Using FLEUR with PBE, I searched for the biaxial strain in the (100) plane at which the minimum direct gap of BaTiO3 (P4mm) comes to 2.293 eV, within 0.010 eV. These runs start from structures that PBEsol had already relaxed. The settings we could run are -3, -1.5, 0, +1.5 and +3 %. Nothing in between was computed.

Starting point 0 %, result 2.267 eV. That's too low, and one run doesn't show which way to go, so the next is at -3 %. It gives 2.061 eV. The result got worse, so the next run is on the other side, at +1.5 %, with 2.324 eV. The target of 2.293 eV lies between the results for 0 % and +1.5 %, which are neighbouring settings, but neither result is within the tolerance. The closest is 0 %, with 2.267 eV. A straight line between the two results reaches the target at about +0.7 %.